Tuning the minimum direct gap of MgF2 (rutile) through the pressure

At which pressure does the minimum direct gap of MgF2 (rutile) come to 7.312 eV, within 0.030 eV? This is answered with calculations using PBEsol in Elk. All structures used here had first been relaxed with r2SCAN. The choice is limited to 0, 2.5, 5 and 10 GPa, because runs were possible only at these settings.

At 0 GPa, the first calculation gives 7.029 eV. With the first run at the limit of the range and its value too low, only the settings on the far side were left to try. 5 GPa came next and gave 7.311 eV. The difference from the target is within the tolerance, and the search was complete after two runs.